Searching crystals of four elements for a target minimum direct gap

The question is which of 9 crystals of four elements comes within 0.10 eV of a minimum direct gap of 3.32 eV. Calculations with r2SCAN+D4 in VASP check one candidate at a time. All structures were relaxed with PBEsol before these calculations. The mean atomic mass of each candidate, known beforehand, appears below.

```
candidate    structure  mean atomic mass (u)
LiBePS4            I-4                  25.0
Na6LiAuS4         C2/m                  39.2
Na6LiCuS4         C2/m                  28.1
LiZnPS4            I-4                  33.1
BiSb3Te4Se2         Cm                 124.3
Zn3Hg2SeS4        Imm2                  80.5
Na6LiAgS4         C2/m                  31.7
Li6HS2I             C2                  23.4
AlGa2InSe6          R3                  75.5
```

Earlier results on crystals of four elements guide the selection. Where the mean atomic mass is higher, the minimum direct gap is mostly smaller. For Li6HS2I, the first candidate, the calculation gives 4.25 eV. Since the value is too high, we choose LiZnPS4, whose mean atomic mass is higher at 33.1 u. Its result is 3.46 eV. The value is too high. Next comes Na6LiAuS4, with a higher mean atomic mass of 39.2 u, and it gives 3.32 eV. This is the crystal sought. The search takes three runs in all.